## Which thickness of a hydrogen-capped film with (110) faces puts the electron affinity of SiGe (zinc blende) where I want it

Target for SiGe (zinc blende): an electron affinity of 3.48 eV, within 0.01 eV. I change the thickness of a hydrogen-capped film with (110) faces and calculate each setting with LDA in GPAW. I used structures relaxed beforehand with PBEsol. I can only run the calculations at 5.9, 7.9, 9.8 and 11.8 Å.

Starting at 5.9 Å, I get 3.18 eV. My starting point was already at the end of the range, and the result there was too low. That leaves only one direction to go, so the next run was 9.8 Å, which gave 3.43 eV.

Still short of the target after a step the right way. I tried 11.8 Å, further on: 3.48 eV. This is within tolerance, so the search ends after three runs.